# Finding the share of Sb replaced by Bi that gives Ga3InSb3P (R3m) its wanted formation energy

This search asks at which share of Sb replaced by Bi Ga3InSb3P (R3m) reaches a formation energy of -0.026 eV/atom, within 0.007 eV/atom. UPET with PET-OMAD-S supplies the values. Only the settings 0, 33.3, 66.7 and 100 % are available for a run, and the search stays within them.

A first run at 100 % returns 0.018 eV/atom. The search starts at the end of the available range, but the value there is too high. As a result, every remaining candidate lies on one side, and 66.7 % comes next. It yields -0.026 eV/atom. The result falls within the tolerance, which completes the search.